Targeting a prescribed volume per atom of LaAuBiSb (Pmm2) via the strain along [001] under uniaxial stress

At which strain along [001] under uniaxial stress does LaAuBiSb (Pmm2) attain a volume per atom of 26.03 Å³ (tolerance 0.01 Å³)? This is addressed with PBEsol calculations performed in VASP. Calculations are available only at the following settings: -3, -2, -1 and 0 %.

The search starts at 0 %, giving 26.10 Å³. The current value is too high. Since stretching a crystal usually gives it more volume, the next run uses -1 % and gives 26.02 Å³. This lies within the tolerance, and the search ends.